The question is at which share of Br replaced by Cl the mean nearest-neighbour distance of Rb2InAgBr6 (Fm-3m) reaches 2.759 Å, within 0.006 Å. We answer it with PBEsol calculations in VASP. In this protocol, the allowed settings are fixed to 0, 16.7, 50, 83.3 and 100 %. Intermediate settings cannot be run.

Run 1 is made at 50 %. Result: 2.811 Å.

The result lies above the target. Since one run gives no direction, we probe at 0 % and get 2.921 Å.

Drawing a straight line through the last two results, we expect the target near 74 %. The closest setting we can use is 83.3 %. It gives 2.772 Å.

Since the last step moved toward the target but fell short, we continue in the same direction to 100 %, which yields 2.756 Å.

This lies within the tolerance around the target of 2.759 Å, so the search ends after four runs.